### Finding the right pressure for a chosen Drude plasma energy in NbC (rock salt)

The goal is a Drude plasma energy of 7.355 eV for NbC (rock salt), give or take 0.008 eV. The question is what pressure gets there. We use PBE calculations in VASP 6.6.1 to find out. Runs were possible at a fixed set of settings only. These were 0, 2.5, 5, 7.5 and 10 GPa.

The first run is at 0 GPa. It gives 7.319 eV. With 2.5 GPa, the value is 7.360 eV. This setting comes next because the first run, at one end of the range, gave a value that was too low. Only one side was left to try. The result at 2.5 GPa, 7.360 eV, is within range of 7.355 eV. So 2.5 GPa is the answer, after two runs.